We have 12 crystals of space group Imm2 and want the one whose Debye temperature is 180 K, give or take 10 K. Each candidate is calculated separately with PBEsol in VASP.

Here are the mean nearest-neighbour distances of the candidates, taken from calculations done before:

| candidate | mean nearest-neighbour distance (Å) |
|---|---|
| MgZn2SeS2 | 2.373 |
| ZnCd2Hg2S5 | 2.474 |
| Zn3CdHgSe5 | 2.490 |
| InB2Sb2As | 2.240 |
| GaInBAs3 | 2.334 |
| GaIn2AsP2 | 2.437 |
| GaInBP3 | 2.231 |
| GaInBN3 | 1.834 |
| AlGa2Sb2As | 2.525 |
| CdHg4S5 | 2.541 |
| AlGa2As2P | 2.393 |
| Hf4NbC3N2 | 2.243 |

Earlier results for crystals of space group Imm2 show that those with a larger mean nearest-neighbour distance mostly have a lower Debye temperature. That is a useful guide when choosing the next candidate. The first candidate is InB2Sb2As, and its Debye temperature comes out at 361 K. The result is above the target, so I moved to a crystal with a larger mean nearest-neighbour distance, namely Zn3CdHgSe5 (2.490 Å). That gives 216 K. To bring the value down, the next candidate needs a larger mean nearest-neighbour distance. That is CdHg4S5, with 2.541 Å, which gives 173 K. The answer is CdHg4S5, with 173 K, found after three runs.